Finding the biaxial strain in the (0001) plane that gives Si3Ge3N8 (P-6) a chosen density

Here the biaxial strain in the (0001) plane serves as the setting to be tuned. The goal is a density of 4.207 g/cm³ for Si3Ge3N8 (P-6), within 0.005 g/cm³, as calculated with PET-OMat-S+D3(BJ) in UPET. Each calculation must use one of the settings 0, +0.5, +1 and +1.5 %. Settings outside this list are not available.

The first run, at 0 %, gives 4.306 g/cm³. The last result was too high. The correction follows from the fact that stretching a crystal usually lowers its density. The next run was made at +0.5 %. This gave 4.273 g/cm³.

The last two runs suggest, by a linear estimate, a setting of about +1.50 %. The closest available one is +1.5 %. It gives 4.205 g/cm³. The target was 4.207 g/cm³, and this result lies within the tolerance. The search therefore ends.